r2SCAN calculations in the unnamed plane-wave code are used to find the thickness of a hydrogen-capped film with (001) faces at which Si (diamond) has an electron affinity of 3.59 eV, to within 0.03 eV. Calculations can be done at 4.1, 8.2, 12.2 and 16.3 Å only.

Run 1 at 12.2 Å yields 3.82 eV. Above target. To find the direction, a second run at 16.3 Å: 3.89 eV.

Wrong direction. Next run on the other side, at 8.2 Å: 3.60 eV. This meets the target within the tolerance, and no further runs are needed.